The aim is to find the strain along [001] under uniaxial stress at which TiSi (Cmmm) has a mean nearest-neighbour distance of 2.6252 Å, to within 0.0010 Å. Calculations were performed with PBE using GPAW. Calculations are available only at the following settings: -2.4, -1.6, -0.8 and 0 %.

The run at 0 %, the first of the series, gives 2.6336 Å. As stretching a crystal usually moves its atoms apart, and the value obtained so far was too high, the search continued with −1.6 %. The result was 2.6180 Å. A straight line through the last two runs reaches the target at about −0.86 %. The nearest available setting is −0.8 %, which gives 2.6257 Å. With this result the target of 2.6252 Å is met within the tolerance, and the search ends.